The target is an exciton binding energy of 1.6 eV, within 0.1 eV. There are 9 crystals of two elements to choose from. Candidates are calculated one by one, using G0W0+BSE in VASP 6.6.1. The structures came from an earlier relaxation. That relaxation used HSE06+D3. The table below shows the energy of the first bright exciton for each candidate. These values come from earlier calculations.

```
candidate      first bright exciton (eV)
GeI3 (R-3)                         3.015
AsCl3 (R-3)                        4.755
SO2 (Aea2)                         3.528
GeBr3 (R-3)                        4.109
HgCl (I4/mmm)                      4.547
GeCl3 (R-3)                        5.547
CF4 (C2/c)                        12.024
SF6 (Im-3m)                       10.320
CS2 (rutile)                       5.258
```

Earlier results for crystals of two elements show a trend. Those with a higher energy of the first bright exciton mostly have a larger exciton binding energy. This guides the choice.

1. First comes GeI3. Its result is 1.1 eV.
2. That is too low. So the next crystal should have a higher energy of the first bright exciton. The choice is HgCl, with an energy of the first bright exciton of 4.547 eV. It gives 0.7 eV.
3. HgCl shows the limits of the guide. Its result is further from the target. The energy of the first bright exciton does not explain everything. The search goes on. Since the value falls short of the target, a crystal with a higher energy of the first bright exciton is chosen next. This is GeCl3, at 5.547 eV, which gives 1.6 eV.

That is close enough to 1.6 eV. So this crystal is the answer. It took three runs.